At which biaxial strain in its plane does the minimum direct gap of CdSnSeS (single layer) come to 0.60 eV, within 0.02 eV? PW91 calculations in FLEUR were used to find out. The crystal structures had been relaxed with PBEsol beforehand. The calculations could be set up at -1.6, -0.8, 0, +0.8 and +1.6 % and at no other settings.

The first run, at 0 %, gave 0.70 eV. The result exceeded the target, and a single run did not show which way to go. A second run at −1.6 % gave 0.49 eV. The last two runs, joined by a straight line, indicated about −0.76 %. At −0.8 %, the closest available, the result was 0.60 eV. That value lay within the tolerance, and the search was closed.